At which biaxial strain in the (110) plane does GaP (zinc blende) have a volume per atom of 20.301 Å³, to within 0.020 Å³? Calculations with PBEsol in ABINIT are used to answer this. The available settings are -0.5, 0, +0.5 and +1 %, and runs at settings in between are not possible.

At 0 %, the first result is 20.149 Å³.

At present the value is too low. Physics tells us that stretching a crystal usually gives it more volume, so +1 % comes next. Its result is 20.447 Å³.

From the last two runs, a straight line puts the target at about +0.51 %. Closest to that is +0.5 %, with a result of 20.297 Å³.

The search is complete after three runs, since the value meets the tolerance.